Which strain along [010] under uniaxial stress brings the transverse strain of SnS (Cmcm) to -0.07 %, within 0.01 %? Calculations with r2SCAN+rVV10, done in VASP 6.6.1, settle this. The choice of setting is limited to -1.6, -0.8, +0.8 and +1.6 %.

The first run, at +1.6 %, gives -0.13 %. The value is too low. We know that a crystal that is stretched in one direction usually shrinks across it. So we move to -0.8 %. The result is 0.08 %. A linear estimate from the last two runs gives about +0.91 %. The run is made at +0.8 %, the nearest setting. Result: -0.07 %. This matches -0.07 % within the tolerance. The search stops after three runs.